This part looks for a crystal among 10 crystals of space group Amm2 whose formation energy is -0.489 eV/atom, with a tolerance of 0.100 eV/atom. Candidates are calculated one after the other with WC, using SIESTA 5.4.2.

The following table shows the mean nearest-neighbour distance of the candidates, which is known from earlier calculations.

| candidate | mean nearest-neighbour distance (Å) |
|---|---|
| Ni8Si6GeSn | 2.338 |
| ZrHfCo4Si3Ge | 2.354 |
| Zn4AlGa7 | 2.584 |
| NiPd5Ge3 | 2.471 |
| KLaZr2O6 | 2.197 |
| Ta2NbVO10 | 1.819 |
| KLaTi2O6 | 2.094 |
| KLaHf2O6 | 2.191 |
| Sr2ZrHfO6 | 2.180 |
| BaZr2PbO6 | 2.178 |

Previous results for crystals of space group Amm2 indicate that the formation energy is mostly higher where the mean nearest-neighbour distance is larger. This relation guided the search. For the first candidate, Ta2NbVO10, the calculated formation energy is -2.672 eV/atom. The value is too low. The next choice is therefore BaZr2PbO6, which has a larger mean nearest-neighbour distance of 2.178 Å, and its result is -3.074 eV/atom. The result for BaZr2PbO6 moved away from the target, against the rule of thumb, so the mean nearest-neighbour distance is not all that counts. The search goes on from here. Since the result is below the target, a crystal with a larger mean nearest-neighbour distance is chosen next. This is Zn4AlGa7, whose mean nearest-neighbour distance is 2.584 Å, and it gives -0.001 eV/atom. A linear estimate points to a mean nearest-neighbour distance of about 2.520 Å. Among the remaining crystals, NiPd5Ge3 is closest (2.471 Å). For it, -0.501 eV/atom is found. This result is close enough to the target of -0.489 eV/atom, so the search ends with this crystal after four runs.